Among 12 crystals of space group R-3, we look for a volume per atom of 11.0 Å³, within 0.2 Å³, by computing one candidate at a time with PBE+U in VASP.

The candidates and their known mean atomic mass are as follows.

| candidate | mean atomic mass (u) |
|---|---|
| SrEu2Au2 | 157.1 |
| Sr2NiB6O12 | 23.4 |
| V3Mn4HgO12 | 38.3 |
| NiSnO3 | 45.1 |
| CoSnO3 | 45.1 |
| Mn4ZnNi3O12 | 32.7 |
| MnCdC2O6 | 28.7 |
| V4Mn3CuO12 | 31.2 |
| RbVAs2O8 | 34.5 |
| La4TiCr2O12 | 47.3 |
| SrV2Mn2O8 | 32.9 |
| MgCr3O7 | 26.6 |

Earlier results for crystals of space group R-3 show that those with a higher mean atomic mass mostly have a larger volume per atom, and this guides the choice of candidates.

We start with La4TiCr2O12 and obtain a volume per atom of 12.3 Å³.

The result lies above the target, which points to V3Mn4HgO12 with its lower mean atomic mass of 38.3 u. It yields 10.9 Å³.

The crystal thus meets the target of 11.0 Å³, and no further candidate is needed.